Goal: find the biaxial strain in the (001) plane at which SrSnO3 (I4/mcm) has an in-plane stress of -8.9 GPa (±0.8 GPa). All runs used PBEsol in VASP. Runs are only available at -3, -1.5, +1.5 and +3 %.

First run at +3 %, result 7.4 GPa. Since more stretching needs more tensile stress and the value so far is too high, -1.5 % is the next setting to try. It gives -4.3 GPa. A linear estimate from the last two runs points to about -3.3 %, so I ran the nearest setting, -3 %: -9.1 GPa. This is within the tolerance, and the search is done.

For reference, here are all the runs in the order they were made.

```
strain (%)	in-plane stress (GPa)
3	7.4
-1.5	-4.3
-3	-9.1
```